Sought: which of 9 crystals that contain germanium has a band gap of 3.24 eV, within 0.10 eV. The band gap is calculated with WC in GPAW 26.7.0, one candidate at a time. Prior to these calculations, all structures had been relaxed with PBEsol. Each candidate's mean atomic mass is known from the start. The values are as follows.

| candidate | structure | mean atomic mass (u) |
|---|---|---|
| Si2Ge | I-4m2 | 42.9 |
| Mg2SiGeO6 | Cc | 24.5 |
| Ga2GeTe4 | I-4m2 | 103.2 |
| GeSn5N8 | Pm | 55.6 |
| HfSiGeSnO8 | Imm2 | 43.8 |
| SiGe3 | P-4m2 | 61.5 |
| TiGe3O8 | C2/m | 32.8 |
| GeSn2N4 | P2_1/m | 52.3 |
| MgGeN2 | Pna2_1 | 31.2 |

Among crystals that contain germanium, a higher mean atomic mass has mostly gone with a smaller band gap in earlier results. The choice is guided by this.

1. The search starts with MgGeN2, for which a band gap of 2.79 eV is obtained.
2. Since the last value falls short of the target, a candidate with a lower mean atomic mass is chosen. Mg2SiGeO6 (24.5 u) gives 3.26 eV.

This crystal is the one sought, and the search ends.